Calculations with GPAW at the SCAN level are applied to 11 crystals that contain germanium, one at a time, to find a crystal whose minimum direct gap is 1.90 eV within 0.10 eV. All crystals were first relaxed at the r2SCAN level, and these structures were then used throughout.

The mean atomic mass of every candidate is already known and is listed in the following table.

| candidate | structure | mean atomic mass (u) |
|---|---|---|
| Cs2GeCl6 | Fm-3m | 61.2 |
| TaAlSiGeO8 | I-4m2 | 36.4 |
| Ge3Sn2Te3S2 | Cm | 90.2 |
| SiGe3 | R3m | 61.5 |
| Ge6Te3Se2S | C2/m | 84.0 |
| SiGe2SnO8 | Imm2 | 35.0 |
| GeO2 | rutile | 34.9 |
| Ge2SnO6 | C222 | 40.0 |
| Ge3SnO8 | C2/m | 38.7 |
| Si5Ge3 | Cmm2 | 44.8 |
| Si3Ge | Pmma | 39.2 |

Earlier results for crystals that contain germanium show that those with a higher mean atomic mass mostly have a smaller minimum direct gap, and this trend guided the choice of candidates.

The first candidate is GeO2, whose minimum direct gap comes out as 2.29 eV. Because the last value is too high, Si3Ge is chosen next for its higher mean atomic mass of 39.2 u, yielding 0.84 eV. Drawing a straight line through the two most recent results places the target at a mean atomic mass of roughly 36.1 u, which leads to TaAlSiGeO8 (36.4 u) and a result of 4.70 eV. The value lies above the target, which points to a candidate whose mean atomic mass is higher. For Ge3SnO8, with 38.7 u, the result is 1.88 eV. As this result meets the target within the tolerance, this crystal is the one being looked for, and the search was complete after four runs.